Calculations with PBEsol, performed in Quantum ESPRESSO 7.5 for one candidate at a time, are used to find which of 9 crystals that contain indium has a band gap of 0.672 eV to within 0.060 eV. The table below lists the formation energy of the candidates, taken from earlier calculations.

\begin{tabular}{lrr}
\hline
candidate & structure & formation energy (eV/atom) \\
\hline
Ga3InB2As6 & P3m1 & 0.038 \\
In6AsPO8 & P23 & -1.163 \\
In2AuPd2 & P3m1 & -0.411 \\
ZnIn2Se4 & Aem2 & -0.551 \\
GaInSbN & Pm & 0.060 \\
YSc2In3N6 & C2 & -0.904 \\
Sc4InN5 & C2/m & -1.630 \\
ScGaInN3 & P3m1 & -0.674 \\
Y2InN3 & I4/mmm & -1.196 \\
\hline
\end{tabular}

Earlier results for crystals that contain indium show that those with a higher formation energy mostly have a smaller band gap. This guides the choice of candidates.

For In6AsPO8, the first candidate, the band gap comes out as 0.228 eV. Since the result is too low, the search moves to a lower formation energy. The candidate Sc4InN5, whose formation energy is -1.630 eV/atom, gives 0.692 eV. Accordingly, this is the crystal sought, and the search is concluded.